The search concerns AlInCu2O4 (C2/m) and asks which strain along [100] under uniaxial stress brings its volume per atom to 12.393 Å³, within 0.004 Å³. The answer is obtained from PBE calculations in CP2K 2026.2. Calculations are available only at -1, -0.5, 0, +0.5 and +1 %.

At 0 %, the starting point, the calculation gives 12.375 Å³. Stretching a crystal usually gives it more volume, as is known. As the value so far is too low, the search continues with +0.5 %, which produces 12.395 Å³.

With this result inside the tolerance, the search is complete after two runs. By interpolation between the runs, the exact target of 12.393 Å³ would correspond to about +0.450 %.